To find the strain along [100] under uniaxial stress that gives Bi2Sb2Te5S (Pm) a density of 6.95 g/cm³ (within 0.01 g/cm³), we ran a series of PBE+D3(BJ) calculations in CP2K. Only the settings 0, +1.5, +3 and +4.5 % can be used here, so any value in between has to be judged from these runs.

At 0 %, the result is 7.01 g/cm³.

At this point the result is too high. It is known that stretching a crystal usually lowers its density. Following that, the next run uses +3 %, and the value there is 6.94 g/cm³. That meets the target within the tolerance, which ends the search after two runs.